## Band gap of AlGa2In3P6 (Cm) as a function of biaxial strain in the (001) plane

This memo describes a search for the biaxial strain in the (001) plane at which AlGa2In3P6 (Cm) has a band gap of 0.800 eV, with a tolerance of 0.010 eV. The calculations use LDA in VASP. Only the following settings can be evaluated: 0, +0.75, +1.5 and +2.25 %.

At 0 %, the initial run gives 1.042 eV. The first run used the setting at one end of the available range, and its result was too high. Only settings on one side therefore remain, and the next run uses +1.5 %. It gives 0.900 eV. From a straight line through the previous two points, the target should be reached at roughly +2.56 %. The next run, at +2.25 %, gives 0.805 eV. The result is close enough to the target, and the search stops after three runs.

The following table records all runs described above, in chronological order.

| strain (%) | band gap (eV) |
|---|---|
| 0 | 1.042 |
| 1.5 | 0.900 |
| 2.25 | 0.805 |